The aim here is a volume per atom of 12.13 Å³ for LuGaO3 (P6_3/mmc), accurate to 0.01 Å³, and the setting to vary is the biaxial strain in the (11-20) plane. All runs use PBE in VASP. It is worth stating the constraint explicitly: the only settings available for runs are -2.4, -1.6, -0.8 and 0 %.

Starting at -2.4 %, we find 11.86 Å³.

The value so far is too low. Since stretching a crystal usually gives it more volume, the next setting should lie on the side this indicates, and so we take -1.6 %, which gives 11.95 Å³.

The straight line through the two most recent results crosses the target close to 0.00 %. So we run at 0 %, the nearest setting, and get 12.14 Å³.

This is within the tolerance, and the search is complete after three runs.